We search 13 crystals that contain sulfur for a minimum direct gap of 1.31 eV, within 0.05 eV, running LDA in SIESTA for one candidate at a time.

For each candidate, the mean nearest-neighbour distance from earlier calculations is listed here.

| candidate | structure | mean nearest-neighbour distance (Å) |
|---|---|---|
| LiScS2 | P-6m2 | 2.479 |
| Li3PS4 | I-42m | 2.185 |
| PtSnSe2S2 | P2/m | 2.471 |
| GaInTeS | Pmn2_1 | 2.590 |
| SnSeS | P6_3mc | 2.645 |
| Cd4Pb2SeS5 | P3m1 | 2.585 |
| MgPb3S4 | R-3m | 2.826 |
| Zn2SeS | Cm | 2.344 |
| Pb8Se5S3 | P2/m | 2.995 |
| Al4TeSe2S | P3m1 | 2.468 |
| MgCd2SeS2 | P3m1 | 2.484 |
| AlAgSeS | Cc | 2.341 |
| Hg2SnPb2S5 | R3m | 2.800 |

Among crystals that contain sulfur, a larger mean nearest-neighbour distance has mostly gone with a smaller minimum direct gap in earlier results, and this guides which candidate we try.

The calculation for LiScS2, our first candidate, gives a minimum direct gap of 0.81 eV. The result is below the target, which points to a crystal with a smaller mean nearest-neighbour distance. For AlAgSeS, with a mean nearest-neighbour distance of 2.341 Å, the value obtained is 1.61 eV. From the last two results, a linear estimate places the target at a mean nearest-neighbour distance of about 2.393 Å. Among the candidates left, Zn2SeS with 2.344 Å is nearest. It gives 1.79 eV. The result for Zn2SeS moved away from the target, against the rule of thumb, so the mean nearest-neighbour distance is not all that counts. The search goes on. To bring the value down, we try PtSnSe2S2, with a mean nearest-neighbour distance of 2.471 Å, which is larger. It returns 0.46 eV. Drawing a straight line through the two latest results gives a mean nearest-neighbour distance of about 2.390 Å. We take Al4TeSe2S, at 2.468 Å the closest of those left, and get 1.34 eV. The value is within the tolerance, so the search ends with this crystal after five runs.